Using PBE in GPAW, we calculated the band gap for one candidate at a time in order to find which of 14 crystals that contain sodium reaches 4.36 eV within 0.20 eV.

Values of formation energy for each candidate, taken from earlier calculations, are listed below.

```
candidate,structure,formation energy (eV/atom)
Na3Li2Cl5,C2/m,-1.83
Na2SbH2I,Pm,-0.40
Na3NbH6O7,R3,-1.59
NaZrTiBiO6,Cm,-2.45
Na3AgO2,R-3c,-0.95
NaGeI3,P2_1/m,-0.79
BaNaLi4Si2,Pmm2,-0.17
NaLaIrO4,I4mm,-1.81
CsNaTa2O6,P4/mmm,-2.48
NaAgO,half-Heusler,-0.50
NaAgAuAs,Amm2,-0.20
Na6TeC,P-6m2,0.18
NaLi4Ag3Se4,P-43m,-0.77
NaLiPdH4,I-4m2,-0.25
```

For crystals that contain sodium, previous calculations indicate that those with a higher formation energy mostly have a smaller band gap, and the next candidate was chosen on this basis. Na3Li2Cl5 was calculated first, with a band gap of 5.32 eV. The result lies above the target. The next candidate, Na3NbH6O7, has a higher formation energy (-1.59 eV/atom) and gave 4.49 eV. Na3NbH6O7, at 4.49 eV, fulfils the criterion, and the search concluded after two runs.